Finding a given formation energy among crystals of three elements

Which of 14 crystals of three elements has a formation energy of -0.996 eV/atom, within 0.100 eV/atom? The formation energy is calculated with PBEsol in GPAW, one candidate at a time. We start from earlier calculations of the mean nearest-neighbour distance. The table gives it for every candidate.

```
candidate  structure  mean nearest-neighbour distance (Å)
RbCuO         I4/mmm                                 2.16
NiPdGe2       Pmn2_1                                 2.41
NaYO2           R-3m                                 2.33
InAsS2         P-6m2                                 2.58
Ni3Pb2S2        R-3m                                 2.34
CoNiSi4         R-3m                                 2.30
Ti2N2O        I4/mmm                                 1.88
TaW14Mo        I-42m                                 2.58
NbW2Mo          P2/m                                 2.73
InNiPd        P4/nmm                                 2.65
CoRuSi2       P4/mmm                                 2.44
MgSb2O6         C2/m                                 1.94
MgTiF6           R-3                                 1.88
V6NiSi          Pm-3                                 2.38
```

The choice is guided by earlier results. For crystals of three elements, a larger mean nearest-neighbour distance mostly means a higher formation energy.

1. CoNiSi4 is calculated first and gives -0.544 eV/atom.
2. Since the result is too high, the next choice is MgSb2O6, with a smaller mean nearest-neighbour distance of 1.94 Å. The calculation gives -1.656 eV/atom.
3. A straight line through the two latest results hits the target at a mean nearest-neighbour distance of roughly 2.15 Å. The best match left is RbCuO with 2.16 Å. Its value is -0.934 eV/atom.

The result matches the target within the tolerance. The search ends with this crystal after three runs.